# Finding the thickness of a film with (001) faces that gives CaSe (rock salt) a target electron affinity

We want to find the thickness of a film with (001) faces at which CaSe (rock salt) has an electron affinity of 2.090 eV, to within 0.008 eV, using HSE06@PBE in GPAW. The crystal structures used here had been relaxed beforehand with PBE. The calculations can only be carried out at 8.9, 11.9, 14.9 and 17.9 Å, so the answer has to come from among these settings.

The first run, at 11.9 Å, gives 2.040 eV. That is below the target. To see which way the value moves, we also ran at 8.9 Å and obtained 1.936 eV.

The value changed in the wrong direction, so we go to the other side, to 17.9 Å, and get 2.094 eV. This lies within the tolerance of the target, so the search ends here, after three runs.